Finding the right pressure for a chosen density in Sr2HfTiO6 (P4/mmm)

Calculations with PET-MAD-S 1.6, run in UPET, are used here to find the pressure that brings the density of Sr2HfTiO6 (P4/mmm) to 6.806 g/cm³ within 0.020 g/cm³. The search is confined to 0, 4, 8 and 12 GPa, as these are the only settings at which runs can be made.

The first run, at 0 GPa, gives 6.390 g/cm³. The result so far is too low, and physics points the way: pressure raises the density. Moving accordingly to 4 GPa gives 6.534 g/cm³.

A straight line through the last two runs reaches the target at about 11.6 GPa. The nearest available setting is 12 GPa, which gives 6.794 g/cm³. This lands close enough to the target of 6.806 g/cm³, and the search stops there.